Finding the share of Al replaced by In that gives GaAlN2 (P3m1) a target volume per atom

The target is a volume per atom of 11.679 Å³ (within 0.100 Å³) for GaAlN2 (P3m1). Calculations with r2SCAN in the unnamed code locate the required share of Al replaced by In. We considered exclusively the values 0, 33.3, 66.7 and 100 %.

At 0 %, the initial calculation yields 10.895 Å³. An initial calculation at the limit of the range gave a value below the target. Only settings in one direction are therefore left, and 66.7 % follows with 12.494 Å³. The linear estimate from the last two runs is about 33 %. At 33.3 %, nearest to it, the result is 11.627 Å³. This lies within the tolerance of the target, so the search ends after three runs.